The question here is which of 10 crystals of space group I-4m2 has a formation energy of -2.3232 eV/atom, within 0.0800 eV/atom. The formation energy is calculated with PBEsol in VASP 6.6.1, one candidate at a time.

Below, each candidate is listed with its mean atomic mass, which was known beforehand.

| candidate | mean atomic mass (u) |
|---|---|
| Al2Ga2InP5 | 46.3 |
| Mg4CdO5 | 29.0 |
| CoNi2Si3Ge3 | 53.2 |
| In2BSbAs2 | 85.3 |
| BeCd2Se3 | 78.5 |
| KScAg4O4 | 58.0 |
| VWC | 82.3 |
| Zn4CdSe3S2 | 67.5 |
| Al2Ga3N5 | 33.3 |
| TaVO4 | 49.3 |

In earlier results for crystals of space group I-4m2, the ones with a higher mean atomic mass were mostly also the ones with a higher formation energy, and that guided the order of the search. The first calculation, for Zn4CdSe3S2, gave -0.6812 eV/atom. The result lies above the target. The next candidate was Al2Ga3N5, with a lower mean atomic mass of 33.3 u, and it gave -0.9701 eV/atom. That is too high, so the next candidate has a lower mean atomic mass: Mg4CdO5, with 29.0 u. It gave -2.3358 eV/atom. With -2.3358 eV/atom, Mg4CdO5 meets the target of -2.3232 eV/atom. In all, this took three runs.